## Search among crystals that contain tungsten for a target density

We search 13 crystals that contain tungsten for a density of 9.41 g/cm³, within 0.10 g/cm³. Each candidate is calculated in turn with r2SCAN+D3(BJ) in the unnamed code.

Known values of the mean atomic mass for all candidates:

| candidate | mean atomic mass (u) |
|---|---|
| WSeS (P6_3mc) | 98.29 |
| WTeSe (P-6m2) | 130.14 |
| NbWSe2S2 (Pm) | 83.13 |
| WMo2S6 (Cm) | 63.12 |
| WMo3Se6S2 (Cm) | 84.14 |
| WTeSe (R3m) | 130.14 |
| Cu2WS4 (P-42m) | 62.74 |
| WSnS4 (P-3m1) | 71.80 |
| WTeSe (Pnma) | 130.14 |
| TiVW2Te3S5 (Cm) | 84.13 |
| WSnS4 (P-6m2) | 71.80 |
| WMoN2 (P-3m1) | 76.95 |
| WMoSe4 (Pmma) | 99.28 |

Among crystals that contain tungsten, earlier results link a higher mean atomic mass to a higher density in most cases. We use this to choose.

The first candidate is WMoSe4. Its density comes out at 8.04 g/cm³. The value is below the target, so we pick a higher mean atomic mass. WTeSe (P-6m2) has 130.14 u and gives 9.45 g/cm³. This is the crystal sought. The search ends after two runs.